Task: find the biaxial strain in the (11-20) plane at which the in-plane stress of MoP (WC type) reached 9.4 GPa, within 1.0 GPa. Calculations were run with PBEsol+SOC in the unnamed code. Runs were possible only at -2, -1, +1 and +2 %.

Run 1 was made at −2 % and gave −9.9 GPa. Result too low. Because more stretching needs more tensile stress, the search moved to +1 %, which returned 4.8 GPa.

Fitting a straight line to the last two runs gave about +1.9 %. The closest setting on hand, +2 %, was run next and gave 9.3 GPa. This result was close enough to the target of 9.4 GPa, within the tolerance, and the search was finished.